One of 12 crystals of space group R3 is wanted whose Debye temperature is 501.3 K within 9.0 K. The Debye temperature comes from CHGNet 0.3.0 runs in the chgnet package, one crystal per run. Table: volume per atom of each candidate, from earlier calculations.

| candidate | volume per atom (Å³) |
|---|---|
| Hf2FeNiO6 | 11.79 |
| VIr3O6 | 10.93 |
| AgSn2SbO6 | 15.10 |
| Li2TiMoO6 | 10.98 |
| Mn2InBiO6 | 12.60 |
| MgTi2NiO6 | 10.44 |
| Hf2AgSbO6 | 15.24 |
| WSi3Pb3O12 | 17.15 |
| ZrTiCoNiO6 | 11.14 |
| ScMn2BiO6 | 12.29 |
| CrFe3O6 | 10.53 |
| Fe3TeO6 | 11.77 |

Guide for the choice: in earlier results for crystals of space group R3, the Debye temperature was mostly lower where the volume per atom was larger. MgTi2NiO6 comes first and gives 555.0 K. The result is above the target. We move to a larger volume per atom and take Fe3TeO6 (11.77 Å³), which gives 320.7 K. The linear estimate is a volume per atom of about 10.74 Å³. Of the remaining candidates, VIr3O6 comes closest with 10.93 Å³, and it gives 286.3 K. Against the rule of thumb, the value for VIr3O6 is further from the target. The volume per atom is clearly not the whole story. Since that is too low, CrFe3O6, with a smaller volume per atom of 10.53 Å³, is next. Result: 503.5 K. This crystal is the one sought, and the search ends here.